ScAlN2 (P3m1): density controlled by biaxial strain in the (0001) plane

The aim was to find the biaxial strain in the (0001) plane for which the density of ScAlN2 (P3m1) equals 3.286 g/cm³ within 0.006 g/cm³. All runs used PBE in Quantum ESPRESSO. Calculations are available only at the following settings: -3, -1.5, 0, +1.5 and +3 %.

We began at +1.5 %, which yields 3.275 g/cm³. It is known that stretching a crystal usually lowers its density. As the value so far was too low, the search moved to -1.5 %, where the result was 3.348 g/cm³. The runs at -1.5 % and +1.5 % enclose the target, and the next run, at 0 %, gives 3.304 g/cm³. Between the neighbouring settings 0 % and +1.5 %, the computed values enclose the target of 3.286 g/cm³, yet both lie outside the tolerance. The best available result is therefore that of +1.5 %, 3.275 g/cm³. On linear interpolation, the target would be reached at approximately +0.9 %.